Calculations with PBE+U, run in Quantum ESPRESSO 7.5, are used to find the biaxial strain in the (0001) plane that gives ZnHgS2 (P3m1) a mean nearest-neighbour distance of 2.421 Å within 0.002 Å. Only the settings -3.6, -2.4, -1.2 and 0 % are available for runs.

The initial run at −1.2 % gives a value of 2.412 Å. As stretching a crystal usually moves its atoms apart, and the present result is too low, the setting 0 % lies on the appropriate side. Its run gives 2.422 Å. This meets the target: at 0 %, the value is 2.422 Å. In all, two runs were made. An interpolation between the runs places the exact target of 2.421 Å at about −0.12 %.